We have 11 crystals that contain nitrogen. We want one whose band gap is 4.080 eV, give or take 0.100 eV. The band gap comes from PW91 calculations in FLEUR MaX-R8.1, one crystal after another. These calculations start from structures relaxed with PBEsol.

Known in advance: the mean atomic mass of each candidate. Here it is:

| candidate | structure | mean atomic mass (u) |
|---|---|---|
| FeN | rock salt | 34.9 |
| GaInN2 | R-3m | 53.1 |
| YGaN2 | R-3m | 46.7 |
| ScAlN2 | C2/m | 25.0 |
| TaMoN | R3m | 97.0 |
| NbN | NiAs type | 53.5 |
| Si3N4 | I-43d | 20.0 |
| GaInAsN | Pmm2 | 68.4 |
| ScInN2 | C2/m | 46.9 |
| GaAlN2 | P-4m2 | 31.2 |
| Hf2CN | R-3m | 95.7 |

Earlier results for crystals that contain nitrogen give a useful rule. A higher mean atomic mass mostly comes with a smaller band gap. So the mean atomic mass guides the choice. First candidate: GaInAsN. Result: 0.000 eV. The result is below the target. Next: a crystal with a lower mean atomic mass, namely Si3N4 (20.0 u). Result: 4.131 eV. So the search ends with this crystal, close enough to 4.080 eV.